### Share of Sb replaced by Bi needed for a chosen density of states near the Fermi level in V3Sb2 (R-3m)

Which share of Sb replaced by Bi brings the density of states near the Fermi level of V3Sb2 (R-3m) to 0.812 states/eV per atom within 0.002 states/eV per atom? Runs with MS2 in VASP answer this. The structures were relaxed beforehand with r2SCAN. Calculations exist for 0, 25, 50, 75 and 100 % and for no other settings.

The first run, at 75 %, gives 0.818 states/eV per atom. Above target. With only one run the direction is unclear, so we test 50 %, which gives 0.812 states/eV per atom. The value is close enough. The search ends after two runs.